The aim is to find the biaxial strain in the (001) plane at which ScIn3 (Cu3Au type) has a density of 7.30 g/cm³, to within 0.01 g/cm³. Calculations use PET-MAD-S 1.6 in UPET. Calculations can be done at -2, -1, 0, +1 and +2 % only, which sets the resolution of the answer.

The search begins at -1 %, which gives 7.23 g/cm³. Setting -2 % is tried next and gives 7.30 g/cm³. The choice follows from the last result being too low, since stretching a crystal usually lowers its density. At -2 % the result, 7.30 g/cm³, is close enough to 7.30 g/cm³. That ends the search after two runs.